Calculations with PET-OMat-S in UPET 0.3.1 are used to identify which of 14 crystals that contain silicon has an elastic constant C13 of 39.9 GPa, within 6.0 GPa. The candidates are treated one at a time.

Earlier calculations provide the volume per atom for each candidate, as given in the following table.

```
candidate    structure  volume per atom (Å³)
ZrWSiN             R3m                  14.5
Mg4SiGeO8         P3m1                  11.1
Pt4SiGe          P-6m2                  15.6
NaSi5          P-42_1m                  18.3
FeCoNi2Si8        P4mm                  13.0
Si8PbC             R3m                  20.0
MgSi2GeAs4         I-4                  24.2
Co3Ni2Si10        R-3m                  12.9
ZrSi2C3          I-4m2                  12.4
Y2Sc2Si3         P-6m2                  25.5
VMo4Si2Ge       I4/mcm                  14.4
SiO2          P4_2/mnm                   8.0
Si2Ge             P3m1                  21.4
Co2NiMo2Si4       P3m1                  13.9
```

For crystals that contain silicon, earlier results indicate that the elastic constant C13 is mostly lower where the volume per atom is larger. The choice of the next candidate follows this.

The first candidate is VMo4Si2Ge, whose elastic constant C13 comes out as 137.1 GPa. This is too high, so a crystal with a larger volume per atom is taken next: MgSi2GeAs4, whose volume per atom is 24.2 Å³. It gives 39.8 GPa. This crystal is therefore the one sought, and the search ends.